Here is the search for a band gap of 2.5 eV, within 0.1 eV, among 8 crystals that contain zinc. The band gap was calculated for one candidate at a time, with HSE06 in the unnamed code. Bear in mind that the structures were relaxed with a different method, r2SCAN, before these runs.

For guidance, the table below gives the known mean atomic mass of each candidate.

| candidate | mean atomic mass (u) |
|---|---|
| Zn2CdHgTe4 (R3m) | 119.27 |
| ZnNiSb (half-Heusler) | 81.94 |
| SrZnAu5 (I-4m2) | 162.55 |
| BaZn3Ga (I4mm) | 80.64 |
| ZnTe (P6_3mc) | 96.49 |
| Zn3TeSeS (Imm2) | 72.46 |
| Mg2Zn3CdO6 (Cm) | 37.76 |
| Zn5TeSe3S (Imm2) | 72.35 |

I chose candidates with one trend in mind: in earlier results for crystals that contain zinc, those with a higher mean atomic mass tend to have a smaller band gap.

For Zn3TeSeS, the first candidate, the band gap came out as 2.1 eV.

Being below the target, this pointed towards a lower mean atomic mass, so I took Zn5TeSe3S next, with a mean atomic mass of 72.35 u, and got 2.1 eV.

Since the result is below the target, I picked Mg2Zn3CdO6, whose mean atomic mass is lower, at 37.76 u. It came out at 2.5 eV.

So this is the crystal in question, and the search ended after three runs.